At which biaxial strain in the (0001) plane does the maximum zone-centre phonon frequency without LO shift of Zn2AlInO5 (P6_3/mmc) reach 726 cm⁻¹, within 1 cm⁻¹? Calculations with PBEsol in the unnamed code are used to answer this question. Calculations are available only at the following settings: -1, 0, +1 and +2 %.

The search begins at 0 %, where the result is 717 cm⁻¹. The value falls short of the target. Since one point alone gives no direction, a further run follows at +2 %, yielding 735 cm⁻¹. Drawing a straight line through the last two points places the target near +1.0 %. The run is made at +1 %, the nearest possible setting, and returns 726 cm⁻¹. That is close enough to the target of 726 cm⁻¹, so the search stops after three runs.